### The share of Ru replaced by Co needed for a chosen mean nearest-neighbour distance in AlRu (CsCl type)

For AlRu (CsCl type), which share of Ru replaced by Co brings the mean nearest-neighbour distance to 2.5332 Å, within 0.0060 Å? We calculate it with RPBE, using GPAW 26.7.0. The available runs are at 0, 25, 50, 75 and 100 % only.

Run one, at 50 %: 2.5647 Å.

Too high, and with a single point the direction is unclear. A second run at 25 % gives 2.5943 Å.

From the last two runs, a straight line gives about 77 %. Closest available is 75 %, which gives 2.5304 Å.

That lands within the tolerance around the target 2.5332 Å, and we stop.